Out of 13 crystals that contain sulfur, which one comes to a longitudinal speed of sound of 4.1 km/s, within 0.1 km/s? We check the candidates one after another with PBEsol in VASP. To guide the search, the mean atomic mass of each candidate is listed below:

```
candidate   structure  mean atomic mass (u)
TiSnS4            I-4                    49
Na6SeS2        I4/mmm                    31
TiSO            P2_13                    32
BaTeS2        P-42_1m                    82
ZnCdHgS3         Imm2                    79
Zn3CdSeS3         R3m                    60
CuBSeS     I2_12_12_1                    46
K3NaS2O8        P-3m1                    24
MgZnCdS3         P3m1                    50
ScGaAg2S4       I-42m                    57
Mg4TeS3            Cm                    40
Li2CuPS4          I-4                    30
BiSbTe2S           Pm                   124
```

Previous results give us a rule of thumb for crystals that contain sulfur. When their mean atomic mass is higher, their longitudinal speed of sound is mostly lower, and this guides the choice. Zn3CdSeS3 goes first, and its longitudinal speed of sound comes out at 4.8 km/s. The value lies above the target. A crystal with a higher mean atomic mass should help, so ZnCdHgS3 (79 u) is next, giving 4.1 km/s. This is the crystal we were looking for.